**Candidates from crystals of space group P3m1 with a prescribed volume per atom**

The aim of this search is to identify, among 12 crystals of space group P3m1, one whose volume per atom equals 23.503 Å³ to within 0.400 Å³. Each candidate was calculated individually with VASP at the PBE+D3(BJ) level. Known values of mean atomic mass for the candidates are collected in the table below.

| candidate | mean atomic mass (u) |
|---|---|
| MoSnTeS3 | 73.07 |
| LiAuIBr | 102.68 |
| W2Mo2Se7S | 95.37 |
| BSbP2 | 48.63 |
| MgCd3O4 | 53.19 |
| HfSn2SeS5 | 72.80 |
| TiSn3Se5S3 | 74.59 |
| WSnTe3Se | 127.39 |
| Hf2Te3Se | 136.46 |
| AgSbTeO | 93.31 |
| HfSnS4 | 70.91 |
| Ga3InSb4 | 101.38 |

For crystals of space group P3m1, earlier calculations indicate that the volume per atom is mostly larger where the mean atomic mass is higher. This relation informed the order in which candidates were examined.

1. The first calculation, for MgCd3O4, yields a volume per atom of 15.479 Å³.
2. Being below the target, this result points to a higher mean atomic mass. Ga3InSb4, with 101.38 u, was therefore calculated next and gives 30.360 Å³.
3. A linear estimate from the two most recent results places the target near a mean atomic mass of 79.17 u. The nearest remaining candidate is TiSn3Se5S3, with 74.59 u, which yields 23.378 Å³.

The target of 23.503 Å³ is met by TiSn3Se5S3, at 23.378 Å³, after three runs in total.